The question here is which of 14 crystals that contain rubidium has a volume per atom of 35.49 Å³, within 1.00 Å³. The volume per atom was calculated with r2SCAN in the unnamed plane-wave code, for one candidate at a time. The following table gives the known mean atomic mass of each candidate.

```
candidate              mean atomic mass (u)
Rb3CeF6 (Fm-3m)                       51.05
Cs3RbH4 (Pm-3m)                       61.03
Cs3RbF4 (Pm-3m)                       70.02
Rb2AgPdF6 (I4/mmm)                    49.92
Rb3K3Bi2 (P-6m2)                      98.96
RbInS2 (I4/mcm)                       66.10
RbPH2O4 (I-42d)                       22.81
Rb2O (antifluorite)                   62.31
RbCuAgBr4 (I-4m2)                     82.36
RbKCuBr4 (I-4m2)                      72.53
RbBrO3 (R3m)                          42.67
RbInTe2 (I4/mcm)                     113.87
CsRbPb2IBr2Cl3 (Pmm2)                102.58
CsRb3Pb4Br12 (Pm)                    108.85
```

In earlier results for crystals that contain rubidium, the mean atomic mass and the volume per atom mostly rise together, so that a higher mean atomic mass goes with a larger volume per atom. We use this to pick candidates.

A first calculation for CsRb3Pb4Br12 gives 36.67 Å³. Too high a value calls for a lower mean atomic mass. The next candidate is Rb3K3Bi2, at 98.96 u, and it gives 48.69 Å³. Here the rule of thumb does not hold: Rb3K3Bi2 moves the result away from the target. Other factors besides the mean atomic mass evidently matter, and the search continues. Since the result is too high, we moved to a lower mean atomic mass and calculated Rb2O (62.31 u), obtaining 25.61 Å³. A linear estimate from the last two results places the target near a mean atomic mass of 78.00 u. The closest remaining candidate is RbCuAgBr4, at 82.36 u, which gives 34.92 Å³. This crystal satisfies the target of 35.49 Å³, which ends the search.